**The share of Br replaced by I at which Li4H8Br3ClO4 (Pm) reaches a set band gap**

The band gap of Li4H8Br3ClO4 (Pm) depends on the share of Br replaced by I. The aim is a value of 5.91 eV, within 0.06 eV. The runs use HSE06@PBE in GPAW. These calculations start from structures relaxed with PBEsol. Calculations are available only at 0, 33.3, 66.7 and 100 %.

Run 1 is at 66.7 % and gives 5.22 eV. The target is higher than this. To learn which way to go, a second run is made at 33.3 %. It yields 5.32 eV.

The last step brought the value closer but not close enough. The search continues to 0 %. The result is 5.89 eV. This is within the tolerance. The search ends here.

For reference, the following table gives every run in the order in which it was made.

```
share replaced (%)  band gap (eV)
66.7                         5.22
33.3                         5.32
0                            5.89
```